Using r2SCAN in VASP 6.6.1, we calculate the formation energy of 12 crystals of space group Cmmm one by one until a value of -2.83 eV/atom, within 0.10 eV/atom, is found.

The volume per atom of each candidate is known from earlier calculations and is listed in the following table.

```
candidate	volume per atom (Å³)
TiNbGe2	16.401
Pt6Si2Ge	15.870
Ta5B6	10.669
ScWO4	11.680
ScNi2Pt3	15.415
Ag2PbPBr	25.325
CuIr	13.423
Sc2GaInN4	11.333
Ba2SrTi3O9	12.514
Hf3TiO8	10.299
Ti2SnPb3O9	12.713
WMo3	15.776
```

Among crystals of space group Cmmm, a larger volume per atom has mostly gone together with a higher formation energy in earlier results, and the choice of candidates is guided by this.

The search begins with Hf3TiO8. Its formation energy is -3.64 eV/atom.

With the result below the target, we continue with Ti2SnPb3O9, whose volume per atom is larger at 12.713 Å³. It gives -2.24 eV/atom.

A linear estimate from the last two results places the target near a volume per atom of 11.696 Å³. The closest remaining candidate is ScWO4 (11.680 Å³), which yields -2.86 eV/atom.

This crystal matches the target of -2.83 eV/atom within the tolerance and is the one that was looked for.